**A target band gap among crystals that contain aluminium**

Calculations with LAK in VASP are made, candidate by candidate, to find which of 13 crystals that contain aluminium reaches a band gap of 2.343 eV within 0.100 eV. Earlier calculations give the mean nearest-neighbour distance of every candidate, as listed in the following table.

```
candidate    structure  mean nearest-neighbour distance (Å)
AlP        zinc blende                               2.3805
AlIn2N3          P-3m1                               2.2171
La2YAlO6         Fm-3m                               2.1072
Al2SbP             R3m                               2.4700
Al5Mo           P6_322                               2.7492
Al2GaInO6           R3                               1.9298
Al2SbP           P-4m2                               2.4989
AlAgSeS     I2_12_12_1                               2.4016
TiAlNi2        Heusler                               2.5632
VAl               Cmmm                               2.6679
EuAl2In2          Imm2                               2.8759
TaAlB4            Pmmm                               1.9555
Al2PbC2          P-3m1                               2.2295
```

Among crystals that contain aluminium, a larger mean nearest-neighbour distance has mostly gone with a smaller band gap in earlier results. The choice of candidate is guided by this.

The first candidate is EuAl2In2, with a calculated band gap of 0.000 eV. With the result too low, AlAgSeS is calculated next, as its mean nearest-neighbour distance of 2.4016 Å is smaller. The value obtained is 2.357 eV. The crystal sought is thereby found, and no further candidates are examined.